Films that contain tin: search by surface energy

The task is to find, among 11 films that contain tin, one with a surface energy within 0.070 J/m² of 1.932 J/m². Each candidate requires a separate PET-MAD-S 1.6+D3(BJ) calculation in UPET 0.3.1.

The mean nearest-neighbour distance of each candidate is known from earlier calculations and is listed below.

| candidate | crystal structure | film | mean nearest-neighbour distance (Å) |
|---|---|---|---|
| Zr2AuIrSn2(11-20) | R3m | 6.8 Å | 2.690 |
| GeSnO4(100) | Cmmm | 6.5 Å | 1.884 |
| CdSnAs2(110) | I-42d | 4.3 Å | 2.554 |
| NaSnN(11-20) | P6_3mc | 6.6 Å | 2.137 |
| CsRbSnF6(11-20) | P3m1 | 6.2 Å | 2.154 |
| Cs2SnI6(111) | Fm-3m | 6.7 Å | 3.113 |
| MoSn2(0001) | P6_222 | 7.4 Å | 2.837 |
| Cs2SnBr6(111) | Fm-3m | 6.2 Å | 2.871 |
| ZnSnAsP(010) | Cc | 12.2 Å | 2.413 |
| SnO2(001) | rutile | 6.4 Å | 1.979 |
| Mg2SiSnN4(100) | I-4 | 4.7 Å | 1.892 |

In earlier results for films that contain tin, the surface energy mostly falls as the mean nearest-neighbour distance rises: a larger mean nearest-neighbour distance goes with a lower surface energy. The candidates are chosen accordingly.

The first candidate is CdSnAs2(110), with a surface energy of 0.618 J/m².

Since the value lies below the target, Mg2SiSnN4(100) is chosen for its smaller mean nearest-neighbour distance of 1.892 Å. It yields 1.932 J/m².

Mg2SiSnN4(100) meets the target with 1.932 J/m².